We determine the strain along [100] under uniaxial stress at which the volume per atom of TaNbB2 (Amm2) reaches 11.59 Å³ within 0.01 Å³, using PBE calculations in VASP. The accessible settings are limited to 0, +1, +2 and +3 %.

Starting from +3 %, the result is 11.66 Å³. Because stretching a crystal usually gives it more volume, a result that is too high points to +1 % as the next setting. This run gives 11.53 Å³. Linear estimation from the last two points suggests about +1.9 %, so +2 % is run next, yielding 11.59 Å³. This lies within the tolerance of the target, so the search ends after three runs.